This section searches 8 crystals that contain antimony for one with an effective electron mass of 0.166 mₑ within 0.008 mₑ. Each candidate's effective electron mass is calculated in turn with r2SCAN+rVV10, using VASP. Earlier calculations give the following values of band gap for the candidates.

```
candidate	band gap (eV)
GeBiSb3Se7 (P3m1)	0.314
GeBi2Sb2S7 (P3m1)	0.739
AlSbP2 (Cm)	0.566
AlSb (zinc blende)	1.429
GeBi3SbSe7 (P3m1)	0.502
Li2VSbO6 (R-3)	1.999
SbSI (Pnma)	1.869
SbAsTe2Se (R3m)	0.540
```

In earlier work on crystals that contain antimony, those with a larger band gap were mostly found to have a larger effective electron mass. Candidates are picked with this in mind.

The first candidate is SbAsTe2Se, whose effective electron mass comes out at 0.355 mₑ. The result lies above the target. The next choice, GeBiSb3Se7, has a smaller band gap of 0.314 eV and gives 0.150 mₑ. Linear estimate from the last two results: band gap about 0.332 eV. Closest remaining candidate: GeBi3SbSe7, at 0.502 eV. Result: 0.168 mₑ. The result is within tolerance of the target, which identifies this as the crystal sought.